Which of 9 films that contain tin has an ionisation energy of 5.152 eV, within 0.020 eV? The ionisation energy is calculated for one candidate at a time with rev-vdW-DF2 in CP2K. The structures used here come from an earlier relaxation with PBE.

The band gap of each candidate has been calculated before. The table that follows reports these results.

```
candidate,crystal structure,film,band gap (eV)
Sr2ZrSnO6(100),P4/mbm,8.7 Å,2.02
Ge5Sn(11-20),P3m1,"4.2 Å, H-capped",1.60
SnGeSiC(11-20),P3m1,7.5 Å,0.17
SiSnC2(110),I-42d,8.4 Å,0.31
Si2Ge3Sn(100),Pmn2_1,"4.1 Å, H-capped",1.95
Si2Sn(110),Imma,"7.7 Å, H-capped",1.60
SiGe2Sn(11-20),P3m1,"8.3 Å, H-capped",1.25
Si3Ge3SnC(010),Cm,3.8 Å,0.71
Si2Ge2SnC(100),Imm2,3.8 Å,0.85
```

Earlier results for films that contain tin show that those with a larger band gap mostly have a higher ionisation energy. This trend guides the choice of the next candidate.

1. Starting with Ge5Sn(11-20), we obtain 5.118 eV.
2. Since the value is too low, the next candidate should have a larger band gap. For Si2Ge3Sn(100) (1.95 eV), the result is 5.153 eV.

With this result the target is met within the tolerance. This crystal is the answer, and the search took two runs.